A target volume per atom among crystals that contain europium

The search covers 16 crystals that contain europium. For each candidate, VASP calculates the volume per atom with PBE+U. The target is 12.4 Å³, with a tolerance of 0.5 Å³. The table below gives the known mean atomic mass of each candidate.

```
candidate	structure	mean atomic mass (u)
CaEu2Al3Ge3	P6_3/mmc	71
EuGaRh2	P6_3/mmc	107
Eu3Ga2P4	C2/c	80
PrEuCuS3	Pnma	75
EuCo3Si2	Imma	64
EuZn2Sn2	P4/nmm	104
EuEr2S4	Pnma	88
Sr2EuAu8Sn3	Pnnm	161
Eu12Co6Sn	Im-3	121
EuY2Se4	Pnma	92
EuNb2Bi2O9	Cmc2_1	64
EuTl3Si7	R-3c	87
EuTmHg2Sn	P4_2/mnm	168
Cs4EuMg3F12	R-3m	49
EuTiO3	I4/mcm	50
EuHf3Mn4Ge4	Pm	100
```

Among crystals that contain europium, a higher mean atomic mass mostly goes with a larger volume per atom. The search uses this to choose the next candidate.

The search starts with EuZn2Sn2. The result is 24.9 Å³.

This result is too high. The next candidate therefore has a lower mean atomic mass. It is EuTiO3, with a mean atomic mass of 50 u. Its result is 12.2 Å³.

The sought crystal has been found. No further candidates are checked.